At which pressure does the mean nearest-neighbour distance of AlGa5As4P2 (R3) come to 2.39 Å, within 0.01 Å? Calculations with GFN1-xTB, run in tblite 0.8.0, are used to answer this. Runs are restricted to the settings 0, 2, 4 and 6 GPa.

The search begins at 0 GPa, which gives 2.44 Å. So far the result is too high. It is known that pressure usually brings the atoms closer together. The next setting was therefore 2 GPa, which gave 2.41 Å.

A straight line through the last two runs reaches the target at about 3.3 GPa. The nearest available setting, 4 GPa, gives 2.39 Å. This is close enough to the target. The search was completed in three runs.